Density among crystals of three elements

The question here is which of 11 crystals of three elements reaches a density of 5.434 g/cm³, give or take 0.200 g/cm³. We calculated the density one candidate at a time, using SCAN in VASP. To guide the search, the table shows the known mean atomic mass of each candidate.

| candidate | structure | mean atomic mass (u) |
|---|---|---|
| SrZrO3 | cubic perovskite | 45 |
| TaAl2Cu | P4/mmm | 75 |
| MgGeAs2 | P3m1 | 62 |
| AlIn2N3 | I-4m2 | 50 |
| ZnCO3 | R-3c | 25 |
| NbMoN2 | P-3m1 | 54 |
| MgZnO2 | P-6m2 | 30 |
| Li2NdIn | Heusler | 68 |
| CsAu3Se2 | P-3m1 | 147 |
| Ga4As3P | P-43m | 67 |
| SiGe2C5 | I-42m | 29 |

To pick candidates, we used a trend from earlier results for crystals of three elements. There, a higher mean atomic mass mostly comes with a higher density. For ZnCO3, our first candidate, we get a density of 4.498 g/cm³. This is too low, so next we tried a crystal with a higher mean atomic mass: SrZrO3, whose mean atomic mass is 45 u. It gives 5.292 g/cm³. This crystal fits the target of 5.434 g/cm³, and the search ends after two runs.